Among 12 crystals that contain oxygen, one with a density of 7.9 g/cm³, within 0.2 g/cm³, is to be found. Candidates are calculated one by one with PET-OMat-S+D3(BJ) in UPET 0.3.1. To guide the search, we use the mean atomic mass of each candidate, which is already available:

| candidate | mean atomic mass (u) |
|---|---|
| Sr2NiWO6 (Fm-3m) | 51 |
| HfSn3O8 (P-4m2) | 55 |
| LaAlO3 (I4/mcm) | 43 |
| LaYO3 (P-6m2) | 55 |
| MgCdSn2O6 (Cm) | 47 |
| Ta2O5 (C2/c) | 63 |
| Ba3Sr5Ti8O24 (P4/mmm) | 40 |
| SnO2 (rutile) | 50 |
| SiO2 (P6_322) | 20 |
| KNbO3 (cubic perovskite) | 36 |
| GeO2 (P4_12_12) | 35 |
| PbTiO3 (R3m) | 61 |

We can be guided by a trend seen before in crystals that contain oxygen: those with a higher mean atomic mass mostly have a higher density. A calculation for GeO2 comes first and yields 4.0 g/cm³. Too low. We therefore choose PbTiO3, whose mean atomic mass is higher (61 u), and find 8.0 g/cm³. The result fits the target of 7.9 g/cm³, so this is the crystal we wanted. In all, the search took two runs.